# The density of Ga3In4As7 (R3m) versus the biaxial strain in the (0001) plane, and where it meets the target

Using r2SCAN in the unnamed plane-wave code, I searched for the biaxial strain in the (0001) plane at which Ga3In4As7 (R3m) has a density of 5.688 g/cm³, within 0.010 g/cm³. As for the grid, it covers -3, -2, -1 and 0 % and nothing in between, since no other settings could be run.

Starting at 0 %, the result is 5.437 g/cm³. Given that stretching a crystal usually lowers its density and that the result is too low, -1 % is next. That run returned 5.519 g/cm³. Drawing a straight line through the last two points puts the target near -3.1 %. At -3 %, the closest setting available, the result is 5.687 g/cm³. With that, the target is met within tolerance and no further runs are needed.